There are 12 elemental crystals to choose from, and the goal is a shear modulus of 143 GPa within 5 GPa. Candidates are calculated in turn with AM05 in SIESTA 5.4.2.

The table lists the volume per atom for each candidate, as obtained in earlier calculations.

| candidate | structure | volume per atom (Å³) |
|---|---|---|
| Mg | fcc | 22.636 |
| Co | fcc | 10.382 |
| Li | bcc | 20.156 |
| Al | fcc | 15.818 |
| Si | I4_1/amd | 14.958 |
| Te | P3_221 | 33.341 |
| Si | Cmcm | 21.794 |
| Ge | P6_3/mmc | 23.498 |
| C | P6_3/mmc | 5.717 |
| Cr | bcc | 11.136 |
| Sc | fcc | 23.781 |
| Ti | hcp | 16.863 |

Among elemental crystals, a larger volume per atom has mostly gone with a lower shear modulus in earlier results, so the next candidate is chosen accordingly. Starting with Te, the calculated shear modulus is 21 GPa. The last result lies below the target. Going to a smaller volume per atom, the choice is Sc with 23.781 Å³, giving 24 GPa. The result is below the target, so I moved to a crystal with a smaller volume per atom, namely Ti at 16.863 Å³. It gives 42 GPa. Since the value falls short, a candidate with a smaller volume per atom comes next. That is Cr (11.136 Å³), which gives 142 GPa. That is within the tolerance, so this crystal is the one being looked for.